For HfTaNb2C4 (Cmmm), the lattice parameter a depends on the pressure. Using r2SCAN in GPAW, we search for the pressure that gives 6.3684 Å, within 0.0020 Å. Consider only 0, 1.5, 3 and 4.5 GPa, since runs at any other setting are not possible here.

The first run, at 0 GPa, gives 6.3831 Å. With the value too high, the next setting is chosen on the side indicated by the fact that pressure usually shortens the lattice parameters. This is 1.5 GPa, and the result is 6.3726 Å. The last step went the right way but not far enough. The next run is at 3 GPa, further on, and gives 6.3624 Å. The target 6.3684 Å is bracketed by the adjacent settings 1.5 GPa and 3 GPa, but no setting gives a result within the tolerance. Of the two, 1.5 GPa is closer, at 6.3726 Å. A linear estimate places the target at about 2.1 GPa.